We seek the strain along [11-20] under uniaxial stress at which NbW2Mo3C6 (P3m1) has a density of 10.504 g/cm³, to within 0.010 g/cm³, and we use PBE in VASP to find it. Our calculations admit no settings other than 0, +1.5, +3 and +4.5 %.

The first run, at 0 %, gives 10.664 g/cm³. So far the value is too high. Given that stretching a crystal usually lowers its density, the search turns to +1.5 %, where the calculation yields 10.585 g/cm³.

A linear estimate from the last two runs places the target near +3.0 %. We run at +3 %, the closest available setting, and obtain 10.505 g/cm³. This meets the target 10.504 g/cm³ within the tolerance and ends the search after three runs.